The task is to find, among 12 crystals of space group I4mm, one with a longitudinal speed of sound of 6.66 km/s ± 0.10 km/s. The candidates are calculated one after another with PET-OMat-S in UPET 0.3.1. For all candidates the mean atomic mass is known in advance:

```
candidate   mean atomic mass (u)
Al4CoNiPt2                 76.96
HfTiSnN3                   64.51
HfPdBi                    164.63
Zr2NbCN2                   52.56
Ta4SeS3N4                  79.58
MoSiGe                     65.55
AlCuAg                     66.13
Zr3Hf2CN4                  69.87
BaFe2AsP                   70.98
Ti2VCN2                    31.12
SrPtSi3                    73.39
Hf2Ti2NbN5                 61.57
```

For crystals of space group I4mm, earlier results suggest that a higher mean atomic mass usually comes with a lower longitudinal speed of sound, so the choice follows that trend.

The first candidate is Ti2VCN2. Its longitudinal speed of sound comes out as 9.60 km/s. This is too high, so a crystal with a higher mean atomic mass is taken next: Ta4SeS3N4, with 79.58 u. It gives 5.51 km/s. Joining the last two results by a straight line gives a mean atomic mass of about 65.95 u for the target. Among those left, AlCuAg is closest, at 66.13 u, and it gives 4.42 km/s. The rule of thumb fails for AlCuAg, whose result moved away from the target. The mean atomic mass is a guide, not a complete description, and further candidates are needed. Since the value falls short of the target, we turn to a crystal with a lower mean atomic mass, Hf2Ti2NbN5 (61.57 u). Its result is 6.75 km/s. This matches the target of 6.66 km/s within the tolerance. The crystal sought has been found.